# Setting share of Cd replaced by Zn to obtain a target mean nearest-neighbour distance for CdHgTeS (R3m)

This search looked for the share of Cd replaced by Zn that brought the mean nearest-neighbour distance of CdHgTeS (R3m) to 2.542 Å, with a tolerance of 0.008 Å, using r2SCAN in the unnamed code. Runs were possible only at the following settings: 0, 33.3, 66.7 and 100 %.

A first calculation was made at 100 %. The result was 2.464 Å. The first run sat at one end of the range of settings and fell short of the target. With settings left on one side only, 66.7 % was chosen next. It gave 2.500 Å. Following a straight line through the last two points, the target was expected at about 28 %. The next run, at 33.3 %, gave 2.541 Å. This met the tolerance, and no further runs were needed. In total, three runs were made.